### Tuning the density of Nb (bcc) by pressure

The pressure that brings the density of Nb (bcc) to 9.39 g/cm³ ± 0.03 g/cm³ is sought, using PBEsol in VASP 6.6.1. Calculations can be set up at 0, 4, 8 and 12 GPa and at no other settings.

A first calculation at 4 GPa yields 9.03 g/cm³.

The current value is too low, and pressure raises the density. The search therefore moves to 8 GPa. The result there is 9.21 g/cm³.

A straight-line estimate gives about 12.0 GPa. The nearest setting, 12 GPa, yields 9.37 g/cm³.

The result lies within the tolerance, and no further runs are needed.